Which biaxial strain in the (0001) plane gives ScInN2 (P3m1) a minimum direct gap of 2.17 eV? The tolerance is 0.01 eV. Runs with G0W0@PBE in VASP settle this. Relaxation of the structures was done separately, with PBEsol. The permitted settings are -1.5, -0.75, 0, +0.75 and +1.5 %. Runs at other settings are not possible.

Run one is at 0 %. It gives 2.15 eV.
The value is too low. One run gives no direction. The second run, at +0.75 %, yields 2.12 eV.
A straight line through the last two runs reaches the target at about -0.50 %. The nearest available setting is -0.75 %. It gives 2.17 eV.
The result matches the target of 2.17 eV within the tolerance. The search stops after three runs.